Tuning the density of TiTaNbN3 (Imm2) by strain along [010] under uniaxial stress

To determine the strain along [010] under uniaxial stress that gives TiTaNbN3 (Imm2) a density of 9.91 g/cm³ (within 0.01 g/cm³), I performed calculations with PBEsol in SIESTA. Calculations are available only at the following settings: -0.5, 0, +0.5 and +1 %.

The run at +1 %, with which I began, gives 9.81 g/cm³. The value so far is too low. Since stretching a crystal usually lowers its density, I move to +0.5 %, which gives 9.85 g/cm³. I continued in the same direction, to 0 %, since the previous step had not gone far enough. The result there is 9.88 g/cm³. Drawing a straight line through the two most recent points, I expect the target at about −0.50 %. The nearest setting I can use is −0.5 %, giving 9.91 g/cm³. The result falls within the tolerance, and four runs were enough to reach it.